This search looks for the biaxial strain in the (100) plane at which the maximum zone-centre phonon frequency without LO shift of MgCuP (Pnma) comes to 329 cm⁻¹, to within 1 cm⁻¹. PBEsol calculations, run in VASP 6.6.1. Only -1, 0, +1 and +2 % are open for calculation.

Starting at 0 %: 337 cm⁻¹. Result too high, direction unknown. At +1 %: 332 cm⁻¹. The last two runs put the target at about +1.6 % on a straight line. The closest setting, +2 %, gives 329 cm⁻¹. That meets the target of 329 cm⁻¹ within tolerance. Search closed after three runs.